The aim is to find the strain along a shortest lattice vector under uniaxial stress at which Sc2Te3 (single layer) has a band gap of 0.606 eV within 0.001 eV, using PBE calculations in FLEUR MaX-R8.1. Runs are available only at -2, -1, 0, +1 and +2 %.

Run 1 at 0 %: 0.601 eV.

The value falls short of the target. With a single point the direction is unknown, so the next run is at -1 %, giving 0.517 eV.

Reversing direction, the run at +2 % gives 0.606 eV.

The result matches the target of 0.606 eV within the tolerance, so the search stops after three runs.